Goal of this workflow: a minimum direct gap of 0.348 eV (within 0.008 eV) for TiSnS4 (P-3m1), reached by adjusting the biaxial strain in the (0001) plane. Each run is an AM05 calculation in Elk. Before these calculations, the crystal structures had been relaxed with PBE+D3(BJ). The settings available for a run are -0.8, 0, +0.8 and +1.6 %, and nothing in between.

At +0.8 %, the first calculation comes out at 0.417 eV. Too high so far. A second run at −0.8 % will show which direction to take, and it gives 0.515 eV. A straight line through the last two runs reaches the target at about +1.93 %. The nearest available setting is +1.6 %, which gives 0.348 eV. The result falls within the tolerance, which completes the search.